Which of 14 crystals that contain sulfur has a density of 5.086 g/cm³, within 0.100 g/cm³? To find out, the density is calculated with AM05 in SIESTA for one candidate at a time.

For every candidate the mean atomic mass is known in advance. The values are given below.

```
candidate          mean atomic mass (u)
MgCdS2 (R3m)                         50
MgPbSeS (R3m)                        86
Cu3SbS4 (I-42m)                      55
Sn2SeS (R-3m)                        87
GePb2Se2S (Immm)                    113
TaInSeS (Pmc2_1)                    102
Mg2Cd2TeS3 (Pmmm)                    62
Hg4SiS6 (Cc)                         93
SrCu2S2 (I4/mmm)                     56
Zn2TeS (R3m)                         73
Na2AlGaS4 (I-4)                      34
CuS (P6_3mc)                         48
MgZnSeS (R3m)                        50
In2CuAgSe2S2 (C2)                    78
```

In the search that follows, one guide is the trend seen earlier for crystals that contain sulfur: where the mean atomic mass is higher, the density is mostly higher as well.

We begin with MgCdS2, which gives 3.430 g/cm³. Being too low, the value points to a higher mean atomic mass. Accordingly, In2CuAgSe2S2 (78 u) is calculated next, giving 5.262 g/cm³. According to a straight line through the two most recent results, the target corresponds to a mean atomic mass of about 75 u. Of the crystals not yet calculated, Zn2TeS, with 73 u, lies nearest, and it gives 5.132 g/cm³. That matches the target of 5.086 g/cm³ within the tolerance, so this is the crystal that was looked for.